Which of 13 films that contain antimony has a surface energy of 0.393 J/m², within 0.010 J/m²? The surface energy is calculated with PBE in VASP 6.6.1, one candidate at a time. The table below gives the mean nearest-neighbour distance of every candidate, taken from earlier calculations.

| candidate | crystal structure | film | mean nearest-neighbour distance (Å) |
|---|---|---|---|
| Ga5Sb4As(100) | Imm2 | 8.7 Å | 2.600 |
| FeSb2(010) | Pnnm | 6.5 Å | 2.554 |
| Ga5Sb2As3(100) | C2 | 18.8 Å | 2.546 |
| InAu2SnSb2(11-20) | R3m | 9.7 Å | 2.814 |
| Ba4BiSb(100) | I4mm | 8.0 Å | 3.578 |
| Ge2Sb2Te5(010) | Cm | 12.2 Å | 2.802 |
| Al2SbP(010) | Cm | 8.3 Å | 2.437 |
| Ga3SbAsP(11-20) | P3m1 | 8.2 Å | 2.454 |
| In5Sb3As2(100) | I-4m2 | 6.9 Å | 2.762 |
| Al4SbAs2P(11-20) | P3m1 | 8.2 Å | 2.440 |
| Al3Ga2Sb5(010) | Cm | 6.6 Å | 2.689 |
| Al4GaSb2As3(11-20) | R3m | 6.3 Å | 2.515 |
| Ba2AgSb(110) | Heusler | 11.8 Å | 3.526 |

The search relies on a trend seen in earlier results for films that contain antimony. Those with a larger mean nearest-neighbour distance mostly have a lower surface energy.

The first calculation, for Ba2AgSb(110), gives 0.420 J/m². The result is above the target. A crystal with a larger mean nearest-neighbour distance is next, Ba4BiSb(100) at 3.578 Å, and it gives 0.394 J/m². That matches the target of 0.393 J/m², so this is the crystal sought. The search stops here.